We used GPAW with r2SCAN to work out which share of Tl replaced by In gave TlS (I4/mcm) a volume per atom of 25.5 Å³, allowing 0.1 Å³ either way. Only the settings 0, 25, 50, 75 and 100 % are admissible for the calculations.

At 75 %, the starting point, the calculation gave 25.7 Å³.
Since the result was too high and one run said nothing about the direction, the next run went at 100 %. It came out at 25.4 Å³.
This was close enough to 25.5 Å³, so no further runs were needed.